# Finding a crystal with a target transverse speed of sound among crystals of two elements

Among 13 crystals of two elements, find one with a transverse speed of sound of 1.5 km/s (tolerance 0.1 km/s). Calculations: SevenNet-l3i5 in SevenNet, one candidate per run.

The mean nearest-neighbour distance of every candidate is already known from previous calculations:

```
candidate,structure,mean nearest-neighbour distance (Å)
Al5In,C2/m,2.8472
Ta3Mo2,Fmmm,2.7519
Fe2Ni5,C2/m,2.4703
TiB2,P6/mmm,1.9616
IrRu11,Pmm2,2.6667
Ta6Nb,C2/m,2.8685
MnSe,zinc blende,2.5730
NbP,WC type,2.5523
RuSi,CsCl type,2.5459
ThN,rock salt,2.5876
V3Rh5,Amm2,2.6172
TiMo,Cmmm,2.7330
NbMo3,P2/m,2.7130
```

The choice uses a trend from earlier results for crystals of two elements: where the mean nearest-neighbour distance is larger, the transverse speed of sound is mostly lower.

The first candidate is Al5In, with a transverse speed of sound of 1.3 km/s.

As the value fell short of the target, Ta3Mo2, whose mean nearest-neighbour distance is smaller at 2.7519 Å, was calculated next and gave 1.5 km/s.

This crystal fits, so the search stops.